The question is which biaxial strain in the (001) plane brings the volume per atom of ZrHfTeSeS2 (Pm) to 23.7 Å³ within 0.1 Å³. It is answered by runs with PBE+D3(BJ) in VASP. Runs are possible only at -3.6, -2.4, -1.2 and 0 %.

The search begins at 0 %, which gives 24.7 Å³.

So far the value is too high. It is known that stretching a crystal usually gives it more volume. This points to −2.4 % as the next setting. The result is 23.8 Å³. This meets the target of 23.7 Å³. The search took two runs.